For MoTe2 (P6_3/mmc), the number of layers is adjusted until the calculated electron affinity lies within 0.01 eV of 4.16 eV. All runs use LDA in CP2K. Runs can be performed at 1, 2, 3 and 4 layers, and at no other setting.

Run 1: at 1 layer, result 3.94 eV. With 2 layers, the next run gives 4.04 eV. This setting was chosen because the first run, made at the outermost available setting, gave a value below the target, which leaves settings on one side only. Since the value approached the target without reaching it, the setting is moved further, to 3 layers, giving 4.12 eV. The last step fell short of the target. A run further along, at 4 layers, yields 4.16 eV. At 4 layers, with 4.16 eV, the target of 4.16 eV is met after four runs.